### Finding the biaxial strain in the (0001) plane that gives RbC8 (P6/mmm) a wanted in-plane stress

Here we search for the biaxial strain in the (0001) plane that gives RbC8 (P6/mmm) an in-plane stress of −14.2 GPa, within 2.0 GPa, using PBE in Quantum ESPRESSO 7.5. The choice is limited to -3, -1.5, +1.5 and +3 %, the only settings at which runs can be made.

The search begins at +3 %, which gives 16.9 GPa. Because more stretching needs more tensile stress, a value that is too high points to −1.5 %. That run gives −10.0 GPa. Right direction, but not far enough. The next run, at −3 %, gives −20.8 GPa. The target −14.2 GPa falls between the results of the neighbouring settings −3 % and −1.5 %. Both are outside the tolerance, so no setting succeeds. The nearest is −1.5 % with −10.0 GPa, and a line through both results crosses the target at roughly −2.1 %.